### Screening crystals of space group P-6m2 for a target mean nearest-neighbour distance

Among 12 crystals of space group P-6m2, the aim is to find one whose mean nearest-neighbour distance is 2.436 Å, within 0.040 Å. Each candidate is calculated in turn with rVV10 using the unnamed code.

The mean atomic mass of each candidate is already known and is listed below:

```
candidate,mean atomic mass (u)
YPbAsI2,125.0
HgGeSe2,107.8
ZrSnTe2S2,88.2
ScPbPCl2,70.8
Ti3WTe8,112.4
MoTe2,117.0
MoSeS,69.0
ReSeS,99.1
RuBN2,35.0
InS,73.4
InSe,96.9
NiBN2,24.4
```

The choice is guided by a trend seen in earlier results for crystals of space group P-6m2: those with a higher mean atomic mass mostly show a larger mean nearest-neighbour distance. The calculation for YPbAsI2, the first candidate, gives 3.095 Å. The result is above the target. The next candidate, InS, has a lower mean atomic mass of 73.4 u and gives 2.567 Å. A linear estimate places the target at a mean atomic mass of about 60.6 u. The nearest candidate still available is MoSeS, with 69.0 u, and its result is 2.503 Å. Since the value is too high, the search turns to a lower mean atomic mass, choosing RuBN2 (35.0 u). It gives 1.754 Å. The search ended without a match. Judging by the results so far and the rule that guided the search, the wanted crystal should have a mean atomic mass between 35.0 u and 69.0 u, but none of the untried candidates falls in that range. The closest result was that of MoSeS, at 2.503 Å.